## Search among crystals of space group C2 for a specified effective hole mass

The question addressed here is which of 9 crystals of space group C2 reaches an effective hole mass of 2.6 mₑ, with a tolerance of 0.1 mₑ. It is answered by calculating the effective hole mass with PBEsol in GPAW 26.7.0, candidate by candidate. The crystal structures had been relaxed with r2SCAN before these calculations were performed. For each candidate, the band gap is available from earlier work and appears in the table below.

```
candidate     band gap (eV)
LuYTa2O8                4.0
V4WMoO16                0.6
Al4GaInAs2P4            1.4
TiSi2O6                 4.1
Li2In2SeS3              2.0
Al2B3Sb5                0.7
SiGe3O8                 3.8
AlGa2In2P5              1.3
Al2Ga3Sb5               0.5
```

In earlier results for crystals of space group C2, those with a larger band gap have, for the most part, a larger effective hole mass. The selection of candidates takes this into account.

The initial calculation, for AlGa2In2P5, returns 0.2 mₑ.

Too low. The search turns to TiSi2O6, whose band gap of 4.1 eV is larger, and finds 2.6 mₑ.

This lies within the tolerance around the target of 2.6 mₑ, so this crystal is the one sought. The search required two runs.